For CdO (P6_3/mmc), the question was at which share of Cd replaced by Zn its lattice parameter a would equal 3.68 Å, to within 0.02 Å. Runs with PBEsol in the unnamed plane-wave code were made to answer it. Runs were possible at 0, 16.7, 50, 83.3 and 100 % and at no intermediate or further settings.

At 16.7 %, the first run gave 3.77 Å. The value lay above the target, but one run did not indicate the direction of change. A second run at 0 % gave 3.85 Å.

A linear estimate from the last two runs put the target at about 35 %, so the next run was made at the nearest available setting, 50 %. It gave 3.67 Å. This met the target within the tolerance, which concluded the search.